There are 9 crystals of space group Cm that contain oxygen to choose from, and the goal is a minimum direct gap of 2.392 eV within 0.080 eV. Candidates are calculated in turn with r2SCAN in GPAW 26.7.0.

Here is the formation energy of each candidate, taken from earlier calculations:

```
candidate       formation energy (eV/atom)
In2SiGeO7                           -2.137
ZrHf2Pb3O9                          -2.745
MgZn7O8                             -1.786
Ta2Nb4O15                           -2.930
Al3InO6                             -2.757
LaLuY2O6                            -3.760
MgVAsO6                             -2.110
Mg3Sc2Al3InO12                      -3.117
Sc2Al3InCd3O12                      -2.574
```

In earlier results for crystals of space group Cm that contain oxygen, the formation energy and the minimum direct gap mostly move in opposite directions. A higher formation energy therefore points to a smaller minimum direct gap, and that guides the choice.

The first candidate is Ta2Nb4O15, with a minimum direct gap of 3.215 eV. To bring the value down, the next candidate has a higher formation energy: Sc2Al3InCd3O12 (-2.574 eV/atom). The result is 2.389 eV. That result is within the tolerance of the target, so this is the crystal the search was after.